For SiGe (Ama2), we search for the strain along [010] under uniaxial stress that gives a transverse strain of −0.31 % within 0.06 %, using PBEsol in GPAW 26.7.0. The data set contains runs at -2, -1, +1 and +2 % only.

We start at +2 % and obtain −0.54 %. So far the result is too low. Because a crystal that is stretched in one direction usually shrinks across it, the next run uses +1 % and obtains −0.28 %. This lies within the tolerance, so the search stops. Interpolated between the runs, exactly −0.31 % corresponds to about +1.12 %.